This entry documents a search for the share of Si replaced by Sn at which SiGe3 (R3m) attains a lattice parameter c of 7.1815 Å (tolerance 0.0200 Å), using LDA in the unnamed code. Results exist for the settings 0, 33.3, 66.7 and 100 % only. Intermediate settings were not computed.

The search begins at 33.3 %, where the result is 6.9134 Å. Being too low, the result calls for a second run. With no direction known from one run, 0 % is chosen, giving 6.8056 Å. The last step went the wrong way. A run on the other side, at 66.7 %, gives 7.0340 Å. Continuing in the same direction, the calculation at 100 % gives 7.1711 Å. This is within the tolerance, and the search ends here.